For 9 zinc-doped crystals that contain selenium, r2SCAN+rVV10 calculations in the unnamed plane-wave code determine the change in volume per atom one crystal at a time until one matches -1.271 % within 0.090 %.

From earlier calculations, the distance to the site's neighbours of every candidate is known:

| candidate | crystal structure | defect | mean distance to neighbours (Å) |
|---|---|---|---|
| CuBSe2 | I-42d | Zn-doped, cell of 40 atoms | 2.426 |
| InSe | R3m | Zn-doped, cell of 28 atoms | 2.794 |
| Ga2In2Se3S | P3m1 | Zn-doped, cell of 32 atoms | 2.494 |
| Al4TeSeS2 | P3m1 | Zn-doped, cell of 32 atoms | 2.611 |
| CdSe | wurtzite | Zn-doped, cell of 36 atoms | 2.469 |
| GaCuHg2Se4 | I-4 | Zn-doped, cell of 40 atoms | 2.435 |
| SrYCuSe3 | Cmcm | Zn-doped, cell of 36 atoms | 2.450 |
| BiSb5Te6Se3 | Cm | Zn-doped, cell of 30 atoms | 2.935 |
| GeSe | Pnma | Zn-doped, cell of 32 atoms | 2.374 |

For zinc-doped crystals that contain selenium, earlier results link a larger distance to the site's neighbours to a smaller change in volume per atom in most cases, and the choice of the next candidate follows this trend.

First, we calculate Zn-doped GeSe and obtain 0.833 %. Too high, so we choose Zn-doped Al4TeSeS2, whose distance to the site's neighbours is larger at 2.611 Å. Its result is -1.273 %. That matches the target of -1.271 % within the tolerance, and the search ends after two runs.